Using VASP 6.6.1 with G0W0@PBE, candidates from 8 crystals with the rock-salt structure are calculated one by one until the minimum direct gap matches 4.815 eV within 0.200 eV. The crystal structures were relaxed beforehand with LDA, a different method from the one used for these values. Each candidate's mean atomic mass is given below. It does not need to be calculated:

| candidate | mean atomic mass (u) |
|---|---|
| SrO | 51.8 |
| LiF | 13.0 |
| CaO | 28.0 |
| CaSe | 59.5 |
| PbS | 119.6 |
| RbF | 52.2 |
| CaTe | 83.8 |
| CaS | 36.1 |

For crystals with the rock-salt structure, the mean atomic mass and the minimum direct gap mostly move in opposite directions in earlier results, with a higher mean atomic mass going with a smaller minimum direct gap. The choice below follows this.

1. We start with LiF. Its minimum direct gap comes out as 14.293 eV.
2. Since the result is too high, we pick a crystal with a higher mean atomic mass, namely CaTe (83.8 u), and get 3.911 eV.
3. Too low. A lower mean atomic mass is needed, so CaSe (59.5 u) is next, giving 4.594 eV.
4. Taking a straight line through the last two points, the target falls at a mean atomic mass of about 51.6 u. Nearest among the rest is SrO at 51.8 u, giving 4.969 eV.

Since the result lies within the tolerance, the search is over and this crystal is the one sought.